To find the biaxial strain in the (001) plane at which the mean nearest-neighbour distance of Mn2FeNi9 (Cmmm) is 2.446 Å, within 0.003 Å, I ran a series of calculations with MACE-MPA-0 in MACE 0.3.16. Bear in mind that the calculations can be set up at -2, -1, 0, +1 and +2 % and at no other settings.

The first run, at −1 %, gave 2.470 Å.

The value so far was too high, and since stretching a crystal usually moves its atoms apart, the next setting had to lie on the side that corrects this. I chose −2 %, which gave 2.447 Å.

Since this lies within the tolerance, the search was complete after two runs.